**Which crystal to pick among crystals that contain copper for a target band gap**

We looked for a crystal among 9 crystals that contain copper whose band gap is 0.326 eV, within 0.020 eV, calculating one candidate at a time using RPBE+D3 in GPAW 26.7.0. Structures were relaxed with PBE first, and the properties were then calculated on those fixed structures with a different method. The table below gives the mean atomic mass of each candidate, which is known beforehand.

```
candidate               mean atomic mass (u)
MgCuPI (P4/mmm)                           61
GaCuO2 (P6_3/mmc)                         41
GaInCu2O4 (P-3m1)                         47
Cu2PbPN (P4/mmm)                          76
AlCu (P4/mmm)                             45
InCuO2 (P6_3/mmc)                         53
MgCuPBr (P4/mmm)                          50
Al2GaIn3Cu6O12 (P-31m)                    43
AlCu (R-3m)                               45
```

Within crystals that contain copper, the mean atomic mass and the band gap have mostly moved in opposite directions in earlier results: a higher mean atomic mass, a smaller band gap. That helps decide where to look.

Starting with MgCuPI, the calculated band gap is 0.000 eV. Below the target, so the search turns to a lower mean atomic mass. For MgCuPBr, with a mean atomic mass of 50 u, the result is 0.000 eV. Too low, so we looked for a lower mean atomic mass. The choice is GaCuO2, whose mean atomic mass is 41 u, and the result is 0.771 eV. Since the value is too high, the next candidate should have a higher mean atomic mass. That is GaInCu2O4 (P-3m1), at 47 u, and it yields 0.347 eV. No match found. The guiding rule and the data gathered point to a mean atomic mass from 47 u to 50 u, and none of the remaining candidates has one in that interval. Closest so far: GaInCu2O4 (P-3m1), with 0.347 eV.